We look for the pressure at which the effective electron mass of GaB3P2N2 (Pmm2) reaches 0.454 mₑ, within 0.005 mₑ, using GLLB-SC in GPAW. All crystal structures used here come from an earlier relaxation with rVV10. Runs can only be done at 0, 2, 4 and 8 GPa.

At 0 GPa, the first result is 0.519 mₑ. Starting from an extreme setting left just one direction open once the first value proved too high. Next in line is 2 GPa, which yields 0.480 mₑ. From a straight line through the two latest results, the target should lie near 3.3 GPa. The closest setting, 4 GPa, gives 0.452 mₑ. This lies within the tolerance of the target, so the search ends after three runs.